Which pressure gives Al3Ga5As8 (Cm) a minimum direct gap of 0.921 eV, within 0.020 eV? To find out, we calculate the minimum direct gap with PBEsol in GPAW 26.7.0 at several settings. The choice is restricted to 0, 2, 4 and 8 GPa, since these are the only settings at which a run can be made.

The search opens with a run at 0 GPa, which gives 0.769 eV. An extreme setting was used first, and it produced a value below what we want. The search can only go one way from there. The next run, with 4 GPa, gives 1.000 eV.

A linear estimate from the last two runs puts the target near 2.6 GPa. The nearest setting we can use is 2 GPa, and it gives 0.908 eV. We have our answer: 2 GPa, giving 0.908 eV. It took three runs to get there.